The goal is a mean nearest-neighbour distance of 2.28 Å for CuSe (P6_3/mmc), with a tolerance of 0.01 Å, and the setting we vary is the biaxial strain in the (0001) plane. Each run is an LDA calculation in VASP 6.6.1. We can only run the calculation at a fixed set of settings, namely -2.4, -1.2, 0, +1.2 and +2.4 %.

Our first setting is −1.2 %, and it gives 2.30 Å. The value so far is too high. We know that stretching a crystal usually moves its atoms apart, so the next setting should lie on the side that corrects this. That points to −2.4 %, which gives 2.28 Å. Since this is within the tolerance of the target value, there is no need for another run.